Tuning the mean nearest-neighbour distance of BiSb3Te6 (single layer) by biaxial strain in its plane

This page records a search for the biaxial strain in its plane that brings the mean nearest-neighbour distance of BiSb3Te6 (single layer) to 3.005 Å (tolerance 0.001 Å), using PBEsol as implemented in GPAW 26.7.0. The setting may take the values 0, +0.5, +1 and +1.5 % and no others.

At 0 %, the initial calculation yields 3.002 Å. So far the value is too low. It is known that stretching a crystal usually moves its atoms apart. The search therefore continues with +1 %, and the result is 3.010 Å.

Fitting a straight line to the two most recent points suggests about +0.38 %. The closest setting that can be used is +0.5 %, where the result is 3.006 Å. As this lies within the tolerance around the target value, 3.005 Å, the search stops here after three runs.